# Finding the biaxial strain in the (001) plane that gives Bi2SeO2 (I4/mmm) a chosen minimum direct gap

At which biaxial strain in the (001) plane does the minimum direct gap of Bi2SeO2 (I4/mmm) come to 1.91 eV, within 0.02 eV? We determine this with HSE06@PBE in GPAW. A relaxation with PBEsol provides the crystal structures used here. Only the settings 0, +0.75, +1.5 and +2.25 % are open to calculation.

Our first run uses 0 % and returns 2.23 eV. A first result above the target at the outermost setting leaves only one direction open. The search therefore turns to +0.75 % and finds 2.16 eV. This moves toward the target without reaching it, so the next run lies further on, at +1.5 %. It gives 2.04 eV. The last two runs, joined by a straight line, point to about +2.31 %. At +2.25 %, the nearest available setting, the result is 1.92 eV. This lies within the tolerance of the target, so the search ends.